## Biaxial strain in the (0001) plane as a means to set the volume per atom of SiSn (wurtzite)

The target is a volume per atom of 27.5 Å³ ± 0.1 Å³ for SiSn (wurtzite). The required biaxial strain in the (0001) plane is found from PET-OMAD-S runs in UPET 0.3.1. Calculations are available only at 0, +0.75, +1.5 and +2.25 %.

Starting at +2.25 % gives 27.8 Å³.

The current value is too high, and stretching a crystal usually gives it more volume. The search therefore moves to +0.75 %, with 27.2 Å³.

A linear estimate from the last two runs points to about +1.50 %. We run the nearest setting, +1.5 %, and obtain 27.5 Å³.

With 27.5 Å³, the run at +1.5 % meets the target. The search took three runs.